Target: a band gap of 2.204 eV for GeO2 (rutile), within 0.009 eV, to be reached by adjusting the biaxial strain in the (001) plane. Runs use r2SCAN in VASP. Before these runs, all structures were relaxed using PBEsol. We can run at 0, +0.5, +1 and +1.5 %, nothing in between.

A first calculation at 0 % yields 2.275 eV. Since the first run was at the end of the range and already came out too high, the search can move in one direction only. +0.5 % gives 2.228 eV. Moving further in the same direction, to +1 %, gives 2.184 eV. Neither +0.5 % nor +1 % is within the tolerance, although 2.204 eV falls between their results and no available setting lies between them. Best: +1 %, 2.184 eV. Interpolating linearly gives about +0.77 %.

Table of these runs, chronological:

| strain (%) | band gap (eV) |
|---|---|
| 0 | 2.275 |
| 0.5 | 2.228 |
| 1 | 2.184 |